To find, among 17 crystals of space group Cc, the one with a formation energy of -1.273 eV/atom, within 0.050 eV/atom, I calculated the candidates one by one using PBEsol in VASP 6.6.1. I started from the known mean atomic mass of each candidate, listed in the table below.

| candidate | mean atomic mass (u) |
|---|---|
| Hg4SiS6 | 93.0 |
| ZrSnSe2S2 | 72.0 |
| GaInTeS2 | 75.3 |
| BaPCl | 67.9 |
| BaAsBr | 97.4 |
| TaNb3P4 | 72.9 |
| Cd4SiS6 | 60.9 |
| GaIn2N3 | 56.9 |
| Zn4SiS6 | 43.8 |
| Ti2SiN4 | 25.7 |
| Mg2In4SbAs | 88.1 |
| HfSi2N4 | 41.5 |
| SiO2 | 20.0 |
| AlGaInAs2P | 65.4 |
| In3AsP2 | 80.2 |
| TiGeP2O | 39.7 |
| TaNbSb2 | 129.3 |

Among crystals of space group Cc, a higher mean atomic mass has mostly gone with a higher formation energy in earlier results, which helped decide which candidate to try.

1. The search began with Mg2In4SbAs, at -0.099 eV/atom.
2. Being too high, the result pointed to a crystal with a lower mean atomic mass. That was TiGeP2O, at 39.7 u, with a result of -0.722 eV/atom.
3. This was too high, which called for a lower mean atomic mass. I chose SiO2 at 20.0 u, and the result was -2.884 eV/atom.
4. The value fell short, so I went on to Ti2SiN4, whose mean atomic mass of 25.7 u is higher. It came out at -1.248 eV/atom.

That makes this crystal the one being looked for, and the search stops here.